Adjusting biaxial strain in the (100) plane to reach a set density for Al3InSb4 (Pmm2)

Runs with MACE-MPA-0 in MACE 0.3.16 are used to locate the biaxial strain in the (100) plane at which the density of Al3InSb4 (Pmm2) equals 4.57 g/cm³, within 0.01 g/cm³. The calculations can be done at -2.25, -1.5, -0.75 and 0 % and at no other settings.

The first calculation, at 0 %, yields 4.53 g/cm³. Current value: too low. Since stretching a crystal usually lowers its density, the next setting is -1.5 %. Result: 4.61 g/cm³. From a linear estimate through the last two points, the target lies at about -0.75 %. The nearest setting available is -0.75 %, which gives 4.57 g/cm³. The target was 4.57 g/cm³, and this result is within tolerance. Done.